This search goes through 15 crystals that contain copper to find one with a mean nearest-neighbour distance of 2.4221 Å, within 0.0300 Å. Candidates are calculated one by one with HSE06, using the unnamed code.

Below, the candidates are listed together with their mean atomic mass, which is known beforehand.

\begin{tabular}{lr}
\hline
candidate & mean atomic mass (u) \\
\hline
CdCu2SnSe3S (Cm) & 78 \\
AlGaCu2Se2O2 (C2) & 52 \\
NiCu2 (I4/mmm) & 62 \\
GaCu2BSe4 (I-4) & 65 \\
AlGaCu2SeS3 (P1) & 50 \\
NiCu3 (I4/mmm) & 62 \\
In4Cu4Te3SeS4 (P1) & 81 \\
CoCuAuSn (Pmmm) & 110 \\
ScInCu2 (Heusler) & 72 \\
Cu2Sn3 (P-3m1) & 97 \\
AlCu2BSe4 (I-4) & 60 \\
Al2GaCu3S6 (C2/m) & 42 \\
CuRh2 (I4/mmm) & 90 \\
CuAuO2 (R-3m) & 73 \\
CuAg2 (I4/mcm) & 93 \\
\hline
\end{tabular}

Earlier results for crystals that contain copper show that those with a higher mean atomic mass mostly have a larger mean nearest-neighbour distance. This rule guides the choice of the next candidate. First, Al2GaCu3S6 is calculated. The result is a mean nearest-neighbour distance of 2.2194 Å. This is too low, so the next candidate should have a higher mean atomic mass. We take AlCu2BSe4, whose mean atomic mass is 60 u. It gives 2.2076 Å. The result for AlCu2BSe4 moved away from the target, against the rule of thumb. So the mean atomic mass does not decide everything. The search continues. To raise the result, we choose a higher mean atomic mass. The candidate CdCu2SnSe3S (78 u) gives 2.4170 Å. This matches the target of 2.4221 Å within the tolerance, so this crystal is the one we are looking for.